Target effective electron mass among crystals that contain selenium

The 13 crystals that contain selenium are searched for an effective electron mass of 0.363 mₑ, within 0.020 mₑ, by calculating one candidate at a time with GLLB-SC in GPAW 26.7.0. The structures used here are those relaxed with rVV10. For each candidate, the band gap from earlier calculations is as follows.

| candidate | band gap (eV) |
|---|---|
| Ge3SnTeSe3 (Pm) | 0.80 |
| GeSnBi4Se8 (C2/m) | 0.79 |
| Ge2SnPbSe3S (Cm) | 1.53 |
| W4Te7Se (Pm) | 1.09 |
| Ge4Se3S (R3m) | 0.77 |
| Sn3Pb3Te3SeS2 (Cm) | 0.74 |
| Mo4Te7Se (Pm) | 1.06 |
| Ge2TeSe (Pmc2_1) | 1.06 |
| Sc2Ge2Se5 (P-3m1) | 1.42 |
| SnPb3TeSe3 (Pm) | 0.56 |
| Ge4SeS3 (R3m) | 0.91 |
| Ga4TeSe3 (P3m1) | 0.78 |
| Ge4Sn2Pb2SeS7 (Cm) | 1.82 |

In earlier results for crystals that contain selenium, the effective electron mass is mostly larger where the band gap is larger. Candidates are chosen accordingly.

For Ga4TeSe3, the first candidate, the effective electron mass is 0.107 mₑ. The result is too low, so Sc2Ge2Se5 follows, with a larger band gap of 1.42 eV. It yields 0.279 mₑ. A straight line through the last two points calls for a band gap of about 1.73 eV. Ge4Sn2Pb2SeS7, whose band gap is 1.82 eV, comes nearest and gives 0.365 mₑ. This crystal meets the target 0.363 mₑ within the tolerance and ends the search after three runs.